# Matching the density of states near the Fermi level to a target across films that contain titanium

One of 12 films that contain titanium is wanted whose density of states near the Fermi level is 1.182 states/eV per atom within 0.050 states/eV per atom. The density of states near the Fermi level comes from PBEsol runs in VASP, one crystal per run. The mean nearest-neighbour distance of each candidate is known from earlier calculations:

```
candidate,crystal structure,film,mean nearest-neighbour distance (Å)
Ti2W3(110),–,"11 Å, Ti at the surface",2.6920
Ti2AlCo3(110),–,"12 Å, Al at the surface",2.4253
TiSi(100),–,"10 Å, Si at the surface",2.4418
Ti2AlMo(110),Heusler,11.1 Å,2.6619
Ti3Pb(0001),P6_3/mmc,7.1 Å,2.8480
Ti2Nb3CN4(010),Immm,6.5 Å,2.0892
TiV2W(110),Heusler,4.3 Å,2.4688
ZrTi2CN2(110),I4/mmm,6.6 Å,2.0821
Ti2VC3(001),Immm,13.5 Å,2.0657
TiSe(001),Pnma,12.3 Å,2.5024
ZrTi2N3(110),I4/mmm,6.5 Å,2.0656
TiAl2Ni3(11-20),P-3m1,8.2 Å,2.4374
```

The mean nearest-neighbour distance serves as a guide here, since earlier results for films that contain titanium show that a larger mean nearest-neighbour distance mostly comes with a higher density of states near the Fermi level.

Ti2AlMo(110) comes first and gives 0.970 states/eV per atom. Since that is too low, Ti2W3(110), with a larger mean nearest-neighbour distance of 2.6920 Å, is next. Result: 1.167 states/eV per atom. This crystal is the one sought, and the search ends here.